**Finding a target bulk modulus among crystals of space group Cm**

Which of 17 crystals of space group Cm has a bulk modulus of 176.81 GPa, within 7.00 GPa? To find out, the bulk modulus is calculated with SevenNet-0 in SevenNet for one candidate at a time. For each candidate, the volume per atom is already known from earlier calculations, and we list it below.

```
candidate	volume per atom (Å³)
AlGa5As6	23.74
Si7Ge3	21.30
Fe2CoNiB2	8.88
NbSb3O10	14.47
Nb3SbO10	14.83
Ge11Sn	24.80
TaW3Mo3	16.37
In6Sb2AsP3	30.17
ScAlGaInSe6	24.05
NiCu3Pt2	13.03
Al2Se2S	24.66
Sc2Ta2AgAu	19.72
GdYIn2O6	14.77
Si3GeC	16.34
NaSn2HO5	13.72
Y2Sc3InN6	12.88
AlGa2In3N6	13.63
```

Among crystals of space group Cm, a larger volume per atom mostly goes with a lower bulk modulus, as earlier results show. This tells us which candidates to try first. For NbSb3O10, the first candidate, the calculation yields 97.83 GPa. To raise the value, the next candidate is Fe2CoNiB2, with a smaller volume per atom, namely 8.88 Å³. Its result is 200.75 GPa. To bring the value down, the next candidate is Y2Sc3InN6, with a larger volume per atom, namely 12.88 Å³. Its result is 175.24 GPa. This value lies within the tolerance of the target, so this crystal is the one we were looking for.